The aim here is to find the strain along [1-100] under uniaxial stress that gives MgSiO3 (R3c) a mean nearest-neighbour distance of 1.798 Å, within 0.001 Å. All runs use PBEsol, in the unnamed code. Runs are available only at -2.4, -1.6, -0.8 and 0 %.

The first run, at 0 %, gives 1.811 Å.
The result so far is too high. Since stretching a crystal usually moves its atoms apart, the next setting is -0.8 %. It gives 1.807 Å.
A straight line through the last two points crosses the target at about -2.60 %. The run at -2.4 %, the nearest setting, gives 1.798 Å.
The result is close enough to the target. The search took three runs.